Finding the biaxial strain in the (110) plane at which HfWO4 (P4/mmm) reaches a target volume per atom

The task is to bring the volume per atom of HfWO4 (P4/mmm) to 10.510 Å³, within 0.020 Å³, by changing the biaxial strain in the (110) plane. Each run is a PBEsol calculation in Quantum ESPRESSO 7.5. We can only run the calculation at 0, +1, +2 and +3 %. No other settings are available.

Our first calculation is at 0 %. It yields 10.105 Å³. The last run gives a value that is too low. The next setting follows from the fact that stretching a crystal usually gives it more volume. It is +1 %, and it gives 10.238 Å³. Fit a straight line to the last two points. It predicts the target at about +3.0 %. So we try +3 %, which gives 10.520 Å³. The result lies within the tolerance of the target value. We stop.

The next table gives every run from this text, from first to last.

| strain (%) | volume per atom (Å³) |
|---|---|
| 0 | 10.105 |
| 1 | 10.238 |
| 3 | 10.520 |